Which of the films that contain aluminium has the density of states near the Fermi level I am after

I want to find which of 10 films that contain aluminium has a density of states near the Fermi level of 0.28 states/eV per atom, within 0.01 states/eV per atom. I calculate the density of states near the Fermi level for one candidate at a time with PBE in CP2K 2026.2.

I collected the mean nearest-neighbour distance of the candidates from earlier calculations:

| candidate | crystal structure | film | mean nearest-neighbour distance (Å) |
|---|---|---|---|
| Ta5Al4Ge6(0001) | – | 11 Å, Al at the surface | 2.660 |
| Al4Ni(110) | I4/m | 17.3 Å | 2.553 |
| SrAlGe(11-20) | P-6m2 | 10.8 Å | 2.814 |
| Zr2AlInC2N2(110) | – | 9 Å, Al at the surface | 2.155 |
| Al4CuRh(101) | – | 8 Å, Rh at the surface | 2.461 |
| Ti2Al3Ge(001) | – | 12 Å, Ge at the surface | 2.727 |
| AlCo2Si2(0001) | P-3m1 | 13.9 Å | 2.315 |
| AlB2(11-20) | P6/mmm | 6.0 Å | 1.907 |
| AlNiPdBi(100) | Pmn2_1 | 12.5 Å | 2.549 |
| AlNi(10-10) | R-3m | 6.3 Å | 2.435 |

Previous results for films that contain aluminium link a larger mean nearest-neighbour distance with a higher density of states near the Fermi level in most cases, and I choose the next candidate with that in mind.

For Al4Ni(110), the first candidate, the result is 0.49 states/eV per atom. Too high. I moved to AlCo2Si2(0001), whose mean nearest-neighbour distance is smaller (2.315 Å), and got 0.28 states/eV per atom. This is within tolerance, so the search ends here after two runs.